Which of 10 crystals of space group R3 has a formation energy of −2.32 eV/atom, within 0.10 eV/atom? To answer this, we calculated the formation energy of the candidates one at a time, with PBEsol in VASP 6.6.1. The table below lists the mean nearest-neighbour distance of the candidates, taken from calculations carried out earlier.

<table>
<tr><th>candidate</th><th>mean nearest-neighbour distance (Å)</th></tr>
<tr><td>Ti2CdNiO6</td><td>1.93</td></tr>
<tr><td>Ti2MnSnO6</td><td>1.96</td></tr>
<tr><td>CsCdN3O6</td><td>1.53</td></tr>
<tr><td>LaYAl2O6</td><td>2.01</td></tr>
<tr><td>YScGa2O6</td><td>2.01</td></tr>
<tr><td>SrYTiB2O7</td><td>1.60</td></tr>
<tr><td>AlGa7Sb2As6</td><td>2.47</td></tr>
<tr><td>ZrCdAu6Se3S3</td><td>2.44</td></tr>
<tr><td>TiNi8Si6Ge</td><td>2.34</td></tr>
<tr><td>GaAgSn2O6</td><td>2.04</td></tr>
</table>

For crystals of space group R3, previous results indicate that the formation energy tends to be higher where the mean nearest-neighbour distance is larger, and the choice of the next candidate followed this trend.

For TiNi8Si6Ge, the first candidate, the formation energy turned out to be −0.50 eV/atom. The result was too high. We therefore chose a candidate with a smaller mean nearest-neighbour distance, Ti2CdNiO6 with 1.93 Å, and obtained −2.24 eV/atom. That matches the target of −2.32 eV/atom, and the search was complete.